## Search among crystals that contain tantalum for a given elastic constant C12

Task: among 10 crystals that contain tantalum, find one with an elastic constant C12 of 58 GPa (tolerance 4 GPa). Method: PBEsol, in VASP, one candidate per run.

Formation energy of the candidates, from earlier calculations:

\begin{tabular}{lr}
\hline
candidate & formation energy (eV/atom) \\
\hline
Ba2TiTaO6 (P4/mmm) & -3.142 \\
TaClF3 (cubic perovskite) & -2.131 \\
TaAlFe2 (Heusler) & -0.498 \\
TaWGe (P3m1) & 0.265 \\
Na3TaS4 (P-43m) & -1.070 \\
KTaO2 (P6\_3/mmc) & -2.194 \\
Ta2NbVC2 (P3m1) & -0.560 \\
ZrTa3Al2C2 (P3m1) & -0.614 \\
NaLiTa2O6 (R32) & -2.733 \\
Mg4Ta2S9 (P-3c1) & -1.148 \\
\hline
\end{tabular}

The choice is guided by earlier results for crystals that contain tantalum, in which those with a higher formation energy mostly also have a higher elastic constant C12.

The first candidate is ZrTa3Al2C2. Its elastic constant C12: 107 GPa.

Above the target, so the choice moves to a lower formation energy. TaClF3 (-2.131 eV/atom) gives 32 GPa.

Too low. Next candidate, higher in formation energy: Mg4Ta2S9 (-1.148 eV/atom), with 59 GPa.

The result matches the target 58 GPa, so this is the crystal looked for. The search stops after three runs.